## What strain along [111] under uniaxial stress gives ZnAu (CsCl type) the volume per atom we are after

Calculations with PBE+D3, run in VASP, are used to find the strain along [111] under uniaxial stress that brings the volume per atom of ZnAu (CsCl type) to 15.922 Å³, allowing 0.005 Å³ either way. Only certain settings are open to the calculations here, namely -0.5, 0, +0.5 and +1 %.

Starting at 0 %, we obtain 15.860 Å³. So far the value is too low. Since stretching a crystal usually gives it more volume, the next setting to try is +1 %, which gives 15.923 Å³. That settles it: +1 % gives 15.923 Å³, close enough to 15.922 Å³, after two runs. An interpolation between the runs places the exact value of 15.922 Å³ at about +0.984 %.